Here I looked for the strain along [100] under uniaxial stress that gives CsAgO (I4/mmm) a mean nearest-neighbour distance of 2.3431 Å, allowing a deviation of 0.0007 Å. All runs used PBEsol in VASP. One thing to be aware of is that the setting cannot be varied freely. Runs are possible at -0.75, 0, +0.75 and +1.5 % and at no other values.

At 0 %, the starting point, the result is 2.3382 Å.

The current result is too low, and stretching a crystal usually moves its atoms apart. Putting those two together, the next setting to try was +1.5 %. It gave 2.3447 Å.

The target lies between the results at 0 % and +1.5 %, so the next run is at +0.75 %, between the two. It gives 2.3414 Å.

No setting hits the target. The results for +0.75 % and +1.5 %, which are neighbours in the range, bracket 2.3431 Å, but neither is within the tolerance. The closer of the two is +1.5 %, at 2.3447 Å. A straight line between them reaches 2.3431 Å at about +1.14 %.